## Tuning the band gap of LaLuAl2O6 (I-42m) by strain along [110] under uniaxial stress

Using the unnamed code and r2SCAN+rVV10, a series of runs was performed on LaLuAl2O6 (I-42m) to locate the strain along [110] under uniaxial stress at which its band gap equals 4.358 eV within 0.004 eV. All calculations start from structures relaxed with PBE. The available settings are limited to -2, -1, 0, +1 and +2 %.

A first calculation at 0 % gives a value of 4.331 eV. This is below the target. Since a single run does not show which direction to take, a second run is made at -2 %, giving 4.245 eV.

A linear estimate from the last two results places the target near +0.6 %, so the next run is made at +1 %, yielding 4.357 eV. This agrees with the target of 4.358 eV within the tolerance, and the search ends after three runs.